The problem is to find which of 13 crystals of three elements has a mean nearest-neighbour distance of 2.0548 Å, within 0.0300 Å. The mean nearest-neighbour distance is calculated with PET-OMat-S in UPET 0.3.1, for one candidate at a time.

The mean atomic mass of each candidate is already known and is listed below.

```
candidate  structure  mean atomic mass (u)
Zr3Te2Se        Cmcm                   101
Zn6AsP3         R-3m                    56
TaNb2N3          R32                    68
Co2CuO4       spinel                    35
Mg3NiO4        Pm-3m                    24
Nb3AsP2         Imm2                    69
CsRbCl8           Pc                    50
Na2MnF6        Fm-3m                    24
Co6CuPd         Pmm2                    65
MnHgTe2        P-4m2                   128
Sc5In2N7       I-4m2                    39
HfVCo2        P4/mmm                    87
LaCeH4          R-3m                    47
```

Earlier results for crystals of three elements show that those with a higher mean atomic mass mostly have a larger mean nearest-neighbour distance as well. This guides the choice of the next candidate.

The first calculation, for CsRbCl8, yields a mean nearest-neighbour distance of 2.4842 Å.

This is too high, so a crystal with a lower mean atomic mass is taken next: Na2MnF6, with a mean atomic mass of 24 u. It gives 2.0404 Å.

This meets the requirement, and the search is complete after two runs.